Task: find the isotropic strain at which the volume per atom of Ge (diamond) reached 22.69 Å³, within 0.07 Å³. Calculations were run with r2SCAN in the unnamed code. We could run the calculations at -3, -2.5, -2, -1.5, -1, -0.5 and 0 %, and at no other settings.

The series began at 0 %, with a result of 22.84 Å³. Since the value was too high and a stretched lattice has more volume per atom, the setting was moved to −1 %. That run gave 22.16 Å³. The results at −1 % and 0 % lay on either side of the target. A run at −0.5 %, between the two, gave 22.50 Å³. No setting met the target of 22.69 Å³. The neighbouring settings −0.5 % and 0 % bracketed it, but neither result was within the tolerance. The closest was 0 %, with 22.84 Å³. A straight line between the two results reached the target at about −0.22 %.

The runs were as follows, in the order they were done.

<table>
<tr><th>strain (%)</th><th>volume per atom (Å³)</th></tr>
<tr><td>0</td><td>22.84</td></tr>
<tr><td>−1</td><td>22.16</td></tr>
<tr><td>−0.5</td><td>22.50</td></tr>
</table>